One of 10 crystals that contain zirconium is to be identified whose minimum direct gap comes to 5.282 eV, within 0.100 eV. The candidates are calculated in turn with HSE06 in VASP.

Earlier calculations provide the volume per atom for all candidates. These values are collected below.

| candidate | structure | volume per atom (Å³) |
|---|---|---|
| ZrO2 | P4_2/nmc | 11.170 |
| Zr3TiO8 | I-42m | 10.982 |
| Ba2ZrO4 | I4/mmm | 16.802 |
| ZrIrSb | half-Heusler | 20.850 |
| ZrSnPb2O6 | P4/mmm | 13.912 |
| Zr2SiGeO8 | I-4m2 | 11.301 |
| ZrGeO3 | cubic perovskite | 13.739 |
| ZrGe2SnO6 | P4/mmm | 13.297 |
| ZrSeO | P4/nmm | 14.770 |
| SrZrO3 | I4/mcm | 13.870 |

Among crystals that contain zirconium, a larger volume per atom has mostly gone with a smaller minimum direct gap in earlier results, and the choice is made accordingly. The first candidate is ZrSeO, whose minimum direct gap comes out as 1.320 eV. Since the value is too low, the search moves to a smaller volume per atom and takes Zr3TiO8 (10.982 Å³), which yields 5.254 eV. The crystal thus meets the target of 5.282 eV, and no further candidate is examined.